Search for a specified mean nearest-neighbour distance in crystals of space group R3m that contain selenium

Which of 12 crystals of space group R3m that contain selenium has a mean nearest-neighbour distance of 2.614 Å, within 0.030 Å? We answer this by calculating the mean nearest-neighbour distance of one candidate after another with PET-MAD-S 1.6 in UPET 0.3.1. For each candidate, the mean atomic mass is available in advance, as listed below.

| candidate | mean atomic mass (u) |
|---|---|
| Mg5Se2S3 | 38 |
| ZnHg3Te3Se | 141 |
| MgSnSeC | 58 |
| Hg5Se4S | 135 |
| Zn3BeSeS3 | 48 |
| NaSbTeSe | 88 |
| NaLaTeSe | 92 |
| Hg5Te2Se2S | 145 |
| Al4Cd2Se7S | 66 |
| Zn3Be2SeS4 | 42 |
| InAgSeS | 83 |
| Cd5Hg3SeS7 | 92 |

Earlier results for crystals of space group R3m that contain selenium link a higher mean atomic mass to a larger mean nearest-neighbour distance in most cases, and the candidates are chosen accordingly. As the first candidate, MgSnSeC has a mean nearest-neighbour distance of 2.259 Å. The value is too low. We therefore turn to NaLaTeSe, whose mean atomic mass is higher at 92 u, and obtain 3.103 Å. A straight line through the two most recent results meets the target at a mean atomic mass near 72 u. The nearest remaining candidate, Al4Cd2Se7S with 66 u, gives 2.539 Å. This is below the target, so a crystal with a higher mean atomic mass is next: InAgSeS, with 83 u. It gives 2.726 Å. The search ended without a match. The results so far and the rule that guided the search place the wanted crystal at a mean atomic mass between 66 u and 83 u, but none of the untried candidates falls in that range. The closest value came from Al4Cd2Se7S, at 2.539 Å.